## Matching a target transverse speed of sound among crystals of space group P-1

Among 12 crystals of space group P-1, we look for one with a transverse speed of sound of 1.5 km/s, within 0.1 km/s, calculating each candidate separately with MACE-MPA-0 in MACE. For each candidate, the volume per atom is already available from earlier calculations.

```
candidate	volume per atom (Å³)
NaLiCu2O4	11.08
TiSiSn2O8	10.84
Ba2NaCu2AgO4	19.00
BaSrCu2O4	15.93
Ba2ZrHfAg4O8	18.73
Li3GaMo2As2O14	11.97
SiGe2SnO8	9.94
ZrHf3O8	11.90
ZrSi2GeO8	9.58
TiSi2GeO8	9.03
Li3InMo2As2O14	12.61
Rb4GeO4	22.17
```

Earlier results for crystals of space group P-1 show that those with a larger volume per atom mostly have a lower transverse speed of sound. This guides the choice of candidates. The search begins with Ba2ZrHfAg4O8. Its transverse speed of sound is 2.1 km/s. The result lies above the target. The next candidate therefore has a larger volume per atom: Ba2NaCu2AgO4, at 19.00 Å³, which gives 1.6 km/s. With 1.6 km/s, Ba2NaCu2AgO4 meets the target, after two runs in all.